# Looking for the strain along [001] under uniaxial stress that gives MgSc4ZnO8 (F-43m) the wanted transverse strain

This search looks for the strain along [001] under uniaxial stress that brings the transverse strain of MgSc4ZnO8 (F-43m) to 0.45 % (tolerance 0.08 %). Calculations use rigid-ion Morse in LAMMPS. The available settings are limited to -2.4, -1.2, +1.2 and +2.4 %, and the answer must be sought among these.

At +2.4 % the first run comes out at −0.78 %.

The value so far is too low. Since a crystal that is stretched in one direction usually shrinks across it, the next run uses −1.2 %, which gives 0.41 %. That matches 0.45 % within the tolerance. Search finished.